# Matching a wanted effective hole mass within crystals of space group P1 that contain oxygen

The goal is a crystal with an effective hole mass of 3.16 mₑ. A deviation of up to 0.10 mₑ is accepted. There are 15 crystals of space group P1 that contain oxygen to choose from. We calculate them one by one with r2SCAN in VASP 6.6.1.

The band gap of each candidate is known from earlier calculations. The values are listed below.

```
candidate,band gap (eV)
TaNb5O15,3.1
HfSi2GeO8,4.5
La3Y3TaNbO14,3.6
ZrTiSi2N4O2,3.1
ScAlGa2In4O12,2.3
SiGeS3O,3.2
Ba3SrMo4O16,4.4
Li4Al3GaO8,5.3
MgZn3Cd2O6,1.0
Al4In2WO12,3.2
Ge2SnS2O4,2.2
Mg3ZnCd2O6,1.8
MgZn2CdO4,1.3
MgZnCd2O4,1.0
PbBiSbS3O3,0.8
```

In earlier results for crystals of space group P1 that contain oxygen, the band gap and the effective hole mass mostly rise together. A larger band gap thus points to a larger effective hole mass. This guides the choice.

La3Y3TaNbO14 is calculated first. It gives 1.99 mₑ.

The result is too low. We turn to a larger band gap and choose HfSi2GeO8 (4.5 eV). It yields 3.20 mₑ.

This is the crystal that was looked for. The search took two runs.